Finding the strain along [010] under uniaxial stress that gives ScAl2InN4 (Pm) a chosen volume per atom

Calculations with PET-OMat-S in UPET are used to find out at which strain along [010] under uniaxial stress the volume per atom of ScAl2InN4 (Pm) equals 12.88 Å³, within 0.01 Å³. Only the following settings are available for runs: 0, +1.2, +2.4 and +3.6 %.

The first run, at 0 %, gives 12.72 Å³. Our current result is too low. We know that stretching a crystal usually gives it more volume, and this tells us to move to +2.4 %. There the value is 12.85 Å³. The change was in the right direction but too small. Going further, to +3.6 %, we find 12.90 Å³. Between +2.4 % and +3.6 %, which are adjacent settings, the result crosses the target of 12.88 Å³. Neither of them is within the tolerance, however. Of the two, +3.6 % comes closest with 12.90 Å³. Drawing a straight line between the two results, we would expect the target at about +3.1 %.